For TlSe (P6_3/mmc), the biaxial strain in the (0001) plane is sought at which the volume per atom comes to 32.891 Å³, within 0.050 Å³. Each run is a calculation with r2SCAN in GPAW. The set of settings at which calculations were possible is limited to -0.5, 0, +0.5 and +1 %.

The search begins at 0 %, where the value obtained is 32.982 Å³. The search has so far produced a value that is too high. As stretching a crystal usually gives it more volume, the next run is made at -0.5 %, which returns 32.745 Å³. No setting satisfies the requirement. The target, 32.891 Å³, falls between the results obtained with the neighbouring settings -0.5 % and 0 %, and neither is within the tolerance. Setting 0 % comes nearest, with 32.982 Å³. Interpolating linearly between the two gives approximately -0.19 %.